Problem: which of 14 crystals of space group C2 that contain tin has a volume per atom of 14.6 Å³, within 0.6 Å³? We calculate the volume per atom one candidate at a time, with MACE-MPA-0 in MACE.

For all candidates, the mean atomic mass is known in advance. The values are as follows.

```
candidate,mean atomic mass (u)
Cu4AuSn,95.0
In5Sn,115.5
AuSnAs,130.2
Na8TiSn3O12,32.5
Si2Ge5Sn2Pb,86.4
NiCu4Sn,71.9
ZnSi2SnO7,32.0
SrAg4SnO4,70.2
Cu4AgSn,80.1
SiSnS4,45.8
ZnGe2SnO7,40.1
CdSi2SnO7,36.3
AuPtSn6Bi2,152.2
AuPdSn6Bi2,143.4
```

For crystals of space group C2 that contain tin, earlier results link the mean atomic mass to the volume per atom. A higher mean atomic mass mostly comes with a larger volume per atom. The search follows this trend. We start with AuPdSn6Bi2. The calculation gives 26.6 Å³. We are above the target. We therefore move to a lower mean atomic mass. The candidate NiCu4Sn has 71.9 u and gives 13.3 Å³. We draw a straight line through the last two results. It reaches the target near a mean atomic mass of 78.9 u. The closest candidate left is Cu4AgSn (80.1 u), which gives 14.6 Å³. The result agrees with the target 14.6 Å³ within the tolerance. The search ends with this crystal after three runs.